Which of these 11 crystals of space group R3m has an elastic constant C33 of 69 GPa, within 8 GPa? We calculate the elastic constant C33 for one candidate at a time, using MACE-MPA-0 in MACE 0.3.16.

From earlier calculations we already know the mean nearest-neighbour distance of each candidate. Here they are:

```
candidate   mean nearest-neighbour distance (Å)
TaCuWMo3                                  2.683
HfWSnC                                    2.372
Ni3Ag3Sn2                                 2.678
GaB6P7                                    1.982
In4CdAs4Te                                2.698
MgCdO2                                    2.048
Sn4Se3S5                                  2.636
SrNb3C6                                   1.746
ScInCdO4                                  2.139
Ge4SeS7                                   2.439
TlCdSbS                                   2.726
```

We can use a trend seen in earlier results for crystals of space group R3m. Those with a larger mean nearest-neighbour distance mostly have a lower elastic constant C33, which tells us where to look.

First we calculate HfWSnC and get an elastic constant C33 of 255 GPa.

Since the result is too high, the next candidate should have a larger mean nearest-neighbour distance. We take TlCdSbS (2.726 Å) and get 63 GPa.

This crystal matches the target of 69 GPa, so we are done after two runs.